We search 14 point defects in crystals that contain selenium for a crystal whose change in volume per atom is 0.99 % to within 0.09 %. Each candidate is calculated separately with PBE+D3(BJ), using VASP. Earlier calculations provide the distance to the site's neighbours of all candidates, listed here.

```
candidate    crystal structure                                                                defect  mean distance to neighbours (Å)
Mo2Se3S                  P-6m2                                                               16.7% I                             2.83
Hf2SeS3                   P3m1  Nb-doped, −1.5% biaxial strain in the (0001) plane, cell of 24 atoms                             2.50
HfSnSe4                   P2/m                                            As-doped, cell of 24 atoms                             2.67
VMoSeS3                   P3m1                                                               8.33% P                             2.36
Pt3Se4S2                  C2/m                                             P-doped, cell of 27 atoms                             2.40
TiSn2SeS5                 P3m1                                            Cl-doped, cell of 36 atoms                             2.73
MoSeS                    P-6m2                                            Al-doped, cell of 24 atoms                             2.42
ZrSe2                CdI2 type                                             P-doped, cell of 27 atoms                             2.55
WMo2Se3S3                   Cm                                                               11.1% P                             2.43
TiPd2Te4Se2               P3m1                                             P-doped, cell of 36 atoms                             2.41
W2TeSe3                  P-3m1                                             I-doped, cell of 36 atoms                             2.81
Mo2SeS3                   P3m1                                            As-doped, cell of 24 atoms                             2.53
In2SeS                    P3m1                                                              8.33% Bi                             2.93
Bi6TeSe5                  P3m1                                            Cl-doped, cell of 36 atoms                             2.95
```

Among point defects in crystals that contain selenium, a larger distance to the site's neighbours has mostly gone with a larger change in volume per atom in earlier results. This guides which candidate to try next.

Starting with P-doped TiPd2Te4Se2, we obtain -1.07 %.

The value is too low. Cl-doped TiSn2SeS5, whose distance to the site's neighbours is larger at 2.73 Å, comes next and gives 0.62 %.

A linear estimate from the last two results places the target near a distance to the site's neighbours of 2.80 Å. The nearest remaining candidate is I-doped W2TeSe3 (2.81 Å), which yields 1.03 %.

With this result inside the tolerance, the search stops here, after three runs.